The aim is a lattice parameter c of 3.1870 Å for TiB2 (P6/mmm), within 0.0100 Å, and the setting to vary is the share of Ti replaced by Hf. Each run is a PBEsol calculation in VASP. For this question I work with the settings 0, 33.3, 66.7 and 100 % only, because those are the ones at which a run can be done.

The first run, at 33.3 %, gives 3.2915 Å. The result lies above the target, and a second run is needed to find the direction. At 100 % it comes out at 3.4457 Å. Since the last step took me further from the target, I go to 0 % on the other side. There I get 3.1850 Å. That is within the tolerance, so I stop here.